# Screening of crystals that contain ruthenium for a wanted formation energy

The search concerns 12 crystals that contain ruthenium, of which one with a formation energy of -1.14 eV/atom (within 0.08 eV/atom) is wanted. Each formation energy is calculated separately with HSE06 in the unnamed code. Known values of the mean atomic mass are given for all candidates in the following table.

```
candidate  structure  mean atomic mass (u)
Ir3RuO8         Immm                  67.1
MnRu5Sn6        C2/m                 106.0
RuS2          rutile                  55.1
RuMo            Pmma                  98.5
Ba2AlRuO6      Fm-3m                  49.9
In3Ru2Pb        Fmmm                 125.6
RuMo2         I4/mmm                  97.7
Ta2CuRu         Cmmm                 131.6
Al2CuRu3      P4/mmm                  70.1
Ta2RuW       Heusler                 161.7
Sr2LiRuO6       I4/m                  37.9
ZrRuSi          Ima2                  73.5
```

Earlier results for crystals that contain ruthenium indicate that a higher mean atomic mass mostly comes with a higher formation energy, and the candidates are chosen with this in mind.

The search starts with RuMo2, giving 0.22 eV/atom. Too high a value is obtained, so the search moves to a lower mean atomic mass. For Ba2AlRuO6, with 49.9 u, the result is -2.33 eV/atom. From a linear estimate through the last two results, the target corresponds to a mean atomic mass of about 72.2 u. The closest remaining candidate is ZrRuSi, with 73.5 u, which yields -1.12 eV/atom. The target value of -1.14 eV/atom is reached with this crystal, after three runs in total.